We searched for the biaxial strain in the (001) plane at which the strain normal to the plane of Cd4TeSe2S (Pm) equals 1.31 % to within 0.10 %. All runs used Stillinger-Weber as implemented in LAMMPS. The calculations are limited to -2, -1, +1 and +2 %.

The starting point was +2 %, which gave -1.38 %. So far the result is too low. It is known that a crystal that is stretched in a plane usually gets thinner across it. The search therefore moves to -1 %. There the value is 0.66 %. The last two runs define a straight line that meets the target at roughly -2.0 %. The nearest setting we could use was -2 %, and it gave 1.37 %. This meets the tolerance. In total, the search required three runs.